## Finding the biaxial strain in the (001) plane that gives NaNbO3 (Pna2_1) the wanted band gap

The question here is what biaxial strain in the (001) plane brings the band gap of NaNbO3 (Pna2_1) to 5.17 eV, to within 0.02 eV. Calculations with PBE0@PBE in GPAW answer it. Before these calculations, the structures had been relaxed with LDA. Calculations were possible at -1.5, 0, +1.5 and +3 %, and at no other settings.

At 0 % the result is 5.37 eV.
That's too high, and one run doesn't show which way to go, so the next is at −1.5 %. It gives 5.47 eV.
A straight line through the last two runs reaches the target at about +3.0 %. The nearest available setting is +3 %, which gives 5.16 eV.
That meets the target of 5.17 eV within the tolerance. The search is finished.